### Tuning the minimum direct gap of Al2HgTe4 (I-4) by pressure

Calculations with LDA in SIESTA were used to locate the pressure at which the minimum direct gap of Al2HgTe4 (I-4) came to 1.481 eV, within 0.006 eV. Only the settings 0, 1, 2 and 4 GPa were available for the calculations.

At 0 GPa, the initial run resulted in 1.430 eV. An extreme setting was used first, and its result was too low. This left settings on one side only. Of these, 2 GPa was calculated next, with a result of 1.500 eV. A linear estimate from the last two runs placed the target near 1.5 GPa. The run at 1 GPa, the closest available setting, yielded 1.470 eV. Between 1 GPa and 2 GPa, two adjacent settings, the result crossed the target of 1.481 eV without either value falling within the tolerance. The nearest result, 1.470 eV, was obtained with 1 GPa. By linear interpolation, the target corresponded to about 1.4 GPa.